Among 9 crystals of space group F-43m, I searched for one whose density of states near the Fermi level equals 0.84 states/eV per atom to within 0.04 states/eV per atom, using vdW-DF-cx calculations in SIESTA, one candidate at a time. Before these calculations, I relaxed all structures with PBEsol. For all candidates, the mean atomic mass is known beforehand. The values are listed below.

```
candidate	mean atomic mass (u)
KLaZrRuO6	47
NiCuIrRu	104
LaCdCuAu	128
Mn2CoGe	60
CoNiCuRu	71
KLaHfRuO6	55
KLaNbRuO6	47
SrCaFeBiO6	49
KLaRuSnO6	49
```

To choose among the candidates, I relied on earlier results for crystals of space group F-43m: in these, the density of states near the Fermi level is mostly higher where the mean atomic mass is higher.

For the first candidate, KLaHfRuO6, the calculation gives 0.31 states/eV per atom. To raise the result, I turned to CoNiCuRu, which has a higher mean atomic mass of 71 u. Its result is 1.55 states/eV per atom. A straight line through the last two results puts the target at a mean atomic mass of about 62 u. Of the remaining candidates, Mn2CoGe comes nearest (60 u), and it gives 0.83 states/eV per atom. This crystal is therefore the one I was looking for.